Using GPAW 26.7.0 with PBE, we calculate the density of states near the Fermi level of 16 films that contain tungsten one by one until one comes to 0.624 states/eV per atom, within 0.020 states/eV per atom.

Earlier calculations already provide the mean nearest-neighbour distance for every candidate, listed here.

| candidate | crystal structure | film | mean nearest-neighbour distance (Å) |
|---|---|---|---|
| WMo3(110) | Cmme | 7.8 Å | 2.58 |
| Ta2WMoSi8(010) | Cmm2 | 8.0 Å | 2.55 |
| TiWO4(010) | Cmmm | 3.5 Å | 1.94 |
| W5Si5Ge3C2(110) | – | 12 Å, C at the surface | 2.30 |
| IrW(001) | Pmma | 4.9 Å | 2.67 |
| WGe2(101) | I4/mmm | 9.3 Å | 2.66 |
| WSiGe(110) | – | 9 Å, Ge at the surface | 2.56 |
| NbWO4(100) | I-4m2 | 8.0 Å | 1.94 |
| CoWP(100) | Pnma | 8.7 Å | 2.27 |
| WSi2(001) | – | 12 Å, Si at the surface | 2.58 |
| Cr2W3N5(11-20) | – | 7 Å, Cr at the surface | 2.10 |
| WC(11-20) | WC type | 8.8 Å | 2.14 |
| W2SiGe3(010) | Amm2 | 9.4 Å | 2.57 |
| Nb3V2W(010) | – | 14 Å, W at the surface | 2.67 |
| PdWSi(001) | Pnma | 11.2 Å | 2.46 |
| W3Mo2N5(11-20) | – | 7 Å, Mo at the surface | 2.14 |

Earlier results for films that contain tungsten show that those with a larger mean nearest-neighbour distance mostly have a higher density of states near the Fermi level. This guides the choice of candidates.

Starting with Ta2WMoSi8(010), we obtain 0.494 states/eV per atom. Too low. The next choice is IrW(001), whose mean nearest-neighbour distance of 2.67 Å is larger, and its result is 0.960 states/eV per atom. The result exceeds the target. We move to a smaller mean nearest-neighbour distance and take WSiGe(110) (2.56 Å), which yields 0.617 states/eV per atom. That meets the target of 0.624 states/eV per atom within the tolerance. The search ends here, after three runs.